## Which share of Ag replaced by Na gives AgCl (rock salt) the Debye temperature we want?

The task is to find the share of Ag replaced by Na at which AgCl (rock salt) has a Debye temperature of 309 K, within 8 K. I use PET-OMAD-S in UPET 0.3.1 for the calculations. Keep in mind that the calculations cover just 0, 25, 50 and 100 %. Values in between were not computed.

Starting at 50 %, I obtain 224 K. The value is below the target. With a single run I cannot tell the direction, so I try 0 % next and get 145 K. I went in the wrong direction. The next run is at 100 %, on the other side, and it yields 311 K. Close enough: the search finishes here, after three runs in total.

All runs from this section appear in the table below, in the same order as I made them.

| share replaced (%) | elastic Debye temperature (K) |
|---|---|
| 50 | 224 |
| 0 | 145 |
| 100 | 311 |